# HfTe2 (CdI2 type): finding the right pressure for a target Fermi velocity

Here's the question. At what pressure does the Fermi velocity of HfTe2 (CdI2 type) reach 4.03 ×10⁵ m/s, within 0.03 ×10⁵ m/s? We answer it with rSCAN calculations in GPAW 26.7.0. One thing to know: the crystal structures came from an earlier relaxation with r2SCAN+D3(BJ). We can't pick any setting we like. We can run at 0, 0.5, 1 and 1.5 GPa, and only there.

Start with 0 GPa. It comes out at 3.67 ×10⁵ m/s. Too low at the extreme setting. So we can drop that end and look only the other way. 0.5 GPa is next. The result is 3.81 ×10⁵ m/s.

Draw a straight line through the last two runs. It hits the target at about 1.29 GPa. The nearest setting we can use is 1.5 GPa. There we get 4.13 ×10⁵ m/s. A linear estimate from the last two runs says about 1.19 GPa. Closest available is 1 GPa. It gives 3.96 ×10⁵ m/s. 1 GPa and 1.5 GPa are neighbours. The target of 4.03 ×10⁵ m/s lies between their results. Neither result is within the tolerance, though. The closest is 1 GPa, with 3.96 ×10⁵ m/s. A straight line between the two reaches 4.03 ×10⁵ m/s at about 1.21 GPa.